This entry follows a search through 12 films that contain nickel for a net spin moment per atom of 2.18 μB, within 0.06 μB. Each candidate is calculated in turn with vdW-DF2, using SIESTA. All geometries were relaxed with PBEsol first, and the values here were calculated on those.

The table below lists the density of states near the Fermi level of each candidate, as found in earlier calculations.

```
candidate        crystal structure                     film  DOS within 0.2 eV of the Fermi level (states/eV per atom)
Ni3Cu2(0001)                     –  10 Å, Cu at the surface                                                       1.21
MnFe2NiPt2(110)             P4/mmm                    3.8 Å                                                       0.83
CoNiPd(11-20)                 P3m1                    6.5 Å                                                       1.12
Ni3Au2(0001)                     –  10 Å, Au at the surface                                                       1.24
Co3Ni2Ru(11-20)               P3m1                    7.6 Å                                                       1.39
Co2Ni(0001)              CdI2 type                   12.0 Å                                                       1.16
NiPd(10-10)                   R-3m                    4.6 Å                                                       1.53
Co2Ni3(0001)                     –  10 Å, Co at the surface                                                       1.36
Co4Ni(100)                    C2/m                    7.1 Å                                                       1.10
Fe3Ni2(0001)                  R-3m                    8.1 Å                                                       1.16
MnNi(110)                CsCl type                   10.1 Å                                                       0.57
Fe2CoNi(110)                  Pmmm                    8.1 Å                                                       1.05
```

Since earlier results for films that contain nickel show a higher density of states near the Fermi level mostly going with a smaller net spin moment per atom, the search follows that pattern when choosing candidates.

We start with CoNiPd(11-20), which gives 0.96 μB. The result is below the target, so the next candidate should have a lower density of states near the Fermi level. MnFe2NiPt2(110), with 0.83 states/eV per atom, comes out at 1.93 μB. That is too low, so next comes a crystal with a lower density of states near the Fermi level: MnNi(110), at 0.57 states/eV per atom. It gives 2.16 μB. So this is the crystal we were looking for.